## Workflow record: density of Ru (hcp) controlled by pressure

The aim was to find the pressure at which the density of Ru (hcp) reached 12.53 g/cm³, within 0.01 g/cm³. Calculations with EAM in LAMMPS 22 Jul 2025 were used to answer this. The set of settings at which runs could be made was restricted to 0, 2.5, 5, 7.5 and 10 GPa.

At 0 GPa, the first run gave 12.36 g/cm³.

At this point the result was too low. It is known that pressure raises the density. The search therefore moved to 2.5 GPa, which gave 12.43 g/cm³.

Following a straight line through the last two points, the target was expected at about 6.1 GPa. The next run, at 5 GPa, gave 12.48 g/cm³.

A straight line through the last two runs reached the target at about 7.5 GPa. The nearest setting available was 7.5 GPa, which gave 12.51 g/cm³.

The last two runs, joined by a straight line, pointed to about 9.2 GPa. At 10 GPa, the closest available setting, the result was 12.54 g/cm³.

This value was accepted as within the tolerance, which ended the search.